This search covers 13 films with (10-10) faces. The target is a surface energy of 1.11 J/m², within 0.09 J/m². We run PBEsol in VASP 6.6.1 for one candidate at a time.

For each candidate, the mean nearest-neighbour distance is known from earlier work. Here are the values.

| candidate | crystal structure | film | mean nearest-neighbour distance (Å) |
|---|---|---|---|
| PdBi(10-10) | NiAs type | 11.1 Å | 2.7885 |
| AlNi(10-10) | R-3m | 7.0 Å | 2.3595 |
| Ta5NbN6(10-10) | P-62m | 9.0 Å | 2.0275 |
| MgZnCdTe3(10-10) | P6_3mc | 3.9 Å | 2.6539 |
| Sc2Al3InN6(10-10) | P31m | 9.8 Å | 1.9133 |
| Al6SbAs5(10-10) | P31m | 12.2 Å | 2.4543 |
| Cu5W(10-10) | P6_322 | 3.9 Å | 2.4337 |
| Y(10-10) | hcp | 12.5 Å | 3.4244 |
| HfTi2N3(10-10) | P-3m1 | 5.3 Å | 1.9463 |
| MgO(10-10) | wurtzite | 17.2 Å | 1.9478 |
| ZrSiC2(10-10) | P6_3mc | 11.4 Å | 1.9348 |
| MgScPtSi(10-10) | P6_3mc | 3.7 Å | 2.4525 |
| Mg6Te5Se(10-10) | P-3m1 | 10.7 Å | 2.7203 |

Among films with (10-10) faces, the surface energy is mostly lower where the mean nearest-neighbour distance is larger. This is known from earlier results. We choose candidates with it in mind.

Candidate 1 is Ta5NbN6(10-10). We get a surface energy of 3.53 J/m². The result is too high. Next comes a crystal with a larger mean nearest-neighbour distance. We take Y(10-10) (3.4244 Å) and get 1.06 J/m². The search ends here, after two runs. This is the crystal we looked for.